My goal was to find, among 8 crystals of space group P-42m that contain tin, one whose band gap comes to 0.329 eV within 0.060 eV. I ran PBE calculations in the unnamed plane-wave code for one candidate at a time.

From earlier calculations, the volume per atom of each candidate is already known:

```
candidate    volume per atom (Å³)
GeSnC14                      7.67
Si14GeSn                    21.44
GeSnC6                       9.58
BaSr3Sn4O12                 13.94
GeSnPb6                     40.34
Al5Au4Sn3                   21.23
Ba3SrSn4O12                 14.38
GeSnPb14                    42.12
```

I chose with one rule in mind: for crystals of space group P-42m that contain tin, earlier results show the volume per atom and the band gap mostly move in opposite directions, so a larger volume per atom points to a smaller band gap.

For GeSnPb6, my first calculation, I got 0.000 eV. As the last result was too low, the search moved to a smaller volume per atom and took Si14GeSn (21.44 Å³), giving 0.331 eV. So this one fits, and I did not need to look further.